## Selecting from films that contain iodine by electron affinity

Among 16 films that contain iodine, we look for an electron affinity of 3.078 eV, within 0.100 eV. The electron affinity of each candidate is calculated in turn, with PBEsol in the unnamed plane-wave code.

The table below lists the mean nearest-neighbour distance of each candidate, taken from earlier calculations.

```
candidate          crystal structure                     film  mean nearest-neighbour distance (Å)
BaScIO2(100)                    Cmcm                    9.1 Å                               2.3586
CuAgI2(11-20)                   P3m1                    6.5 Å                               2.5821
Cs3RbI2Br2(10-10)               R-3m                    7.4 Å                               3.4716
InI(010)                           –  12 Å, In at the surface                               3.1883
SrBiIO2(100)                    Cmcm                    5.9 Å                               2.4338
PtI2(001)                     P2_1/c                   10.2 Å                               2.5972
Cs2PtI2Br4(110)                    –    8 Å, I at the surface                               2.7733
Rb2SiI5Br(100)                  I4mm                    7.9 Å                               2.8138
AgIO4(001)                    I4_1/a                    5.8 Å                               1.8847
Na3I2Br(11-20)                 P-6m2                    8.6 Å                               2.9662
NaInI2(010)                        –  12 Å, Na at the surface                               3.1701
AlGaAg2As2I2(100)                 C2                   12.3 Å                               2.5000
KInI2(010)                         –   12 Å, K at the surface                               3.3362
Cd2As3I(001)                    C2/c                    7.8 Å                               2.5944
SrCaSbI(110)                  P4/mmm                    9.9 Å                               3.1637
CuI(110)                 zinc blende                   19.0 Å                               2.5439
```

Among films that contain iodine, a larger mean nearest-neighbour distance has mostly gone with a smaller electron affinity in earlier results. This tells us where to look first.

1. We start with Cs2PtI2Br4(110). Its electron affinity is 4.755 eV.
2. The result is above the target, so the next candidate should have a larger mean nearest-neighbour distance. We take KInI2(010), whose mean nearest-neighbour distance is 3.3362 Å, and get 2.157 eV.
3. From the last two results, a straight line suggests a mean nearest-neighbour distance of roughly 3.1366 Å. Among the candidates still open, SrCaSbI(110) is closest with 3.1637 Å. It gives 3.135 eV.

That is within the tolerance, so this crystal is the one we wanted.